Target: a volume per atom of 31.950 Å³ ± 0.200 Å³ for Bi7Br3 (C2/m), by adjusting the pressure. Calculations: PBEsol, the unnamed code. The calculations can be run at 0, 1, 2 and 3 GPa and at no other settings.

The first run, at 0 GPa, gives 32.871 Å³. The value so far is too high. Since pressure lowers the volume per atom, the next setting is 1 GPa, which gives 31.994 Å³. With this result inside the tolerance, the search is complete.